We asked at which biaxial strain in the (001) plane the density of Al6CoNi5 (P2/m) reaches 6.23 g/cm³, to within 0.01 g/cm³, and answered this with EAM calculations in LAMMPS. Runs could be performed only at -2.4, -1.6, -0.8 and 0 %.

A first run at -1.6 % gives 6.33 g/cm³. At this point the value is too high. It is known that stretching a crystal usually lowers its density. Following this, we chose -0.8 %, which gives 6.28 g/cm³.

Fitting a straight line to the last two points gives an estimate of about 0.00 %. The next run is at the nearest available setting, 0 %, and gives 6.23 g/cm³. The result falls within the tolerance, which completes the search after three runs.